The task is to find the strain along [11-20] under uniaxial stress at which BaSr2Ti3O9 (P-3m1) has a band gap of 2.05 eV, within 0.01 eV. The calculations are carried out with PBEsol+U in SIESTA. The geometries come from an earlier relaxation with r2SCAN. The set of available settings is limited to 0, +0.8, +1.6 and +2.4 %.

We start at +0.8 %, which gives 2.09 eV. The result is above the target. To find which way to go, we make a second run at 0 %, which gives 2.12 eV.

A straight line through the last two runs reaches the target at about +1.87 %. The nearest available setting is +1.6 %, which gives 2.05 eV. That is within the tolerance, so the search finishes after three runs.